Screening crystals with the zinc-blende structure for a given volume per atom

We searched 12 crystals with the zinc-blende structure for a volume per atom of 21.40 Å³ within 1.00 Å³, calculating one candidate at a time with BLYP in VASP. Listed below is the mean atomic mass of each candidate, already known:

```
candidate  mean atomic mass (u)
SnTe                     123.16
BN                        12.41
MnO                       35.47
InP                       72.90
ZnS                       48.72
GaGe                      71.18
GaSb                      95.74
GaN                       41.87
AlN                       20.49
GaAs                      72.32
CdTe                     120.00
HgSe                     139.78
```

Earlier results show that, for crystals with the zinc-blende structure, the volume per atom is mostly larger when the mean atomic mass is higher. This guides which candidate comes next.

Starting with AlN, the volume per atom comes out as 10.85 Å³. Below the target, hence ZnS next, whose mean atomic mass of 48.72 u is higher. Result: 21.29 Å³. That is within tolerance. This crystal is the one looked for, and the search ends.